Using UPET with PET-MAD-S 1.6, we calculate the mean nearest-neighbour distance of 13 crystals of space group Cmcm one at a time, until one reaches 2.8825 Å within 0.0300 Å.

The table below lists the mean atomic mass of each candidate, which is already known.

\begin{tabular}{lr}
\hline
candidate & mean atomic mass (u) \\
\hline
TiCo2Mo2Si3 & 55.2 \\
ScGe & 58.8 \\
NaIO2F2 & 36.6 \\
Ti3TaZn2Si2 & 63.9 \\
Al2GaAs3 & 58.1 \\
Cd2SnF6 & 50.8 \\
AgAu2Sn & 155.1 \\
TaBiO4 & 75.7 \\
TlCdI3 & 139.5 \\
VB & 30.9 \\
NbB & 51.9 \\
TaB & 95.9 \\
CuAgS & 67.8 \\
\hline
\end{tabular}

For crystals of space group Cmcm, earlier results mostly pair a higher mean atomic mass with a larger mean nearest-neighbour distance. Candidates are picked with this in mind. For TaBiO4, the first candidate, the result is 2.0303 Å. The value lies below the target. Next is AgAu2Sn, whose mean atomic mass of 155.1 u is higher, and it gives 2.8765 Å. This crystal is the one sought, so the search ends after two runs.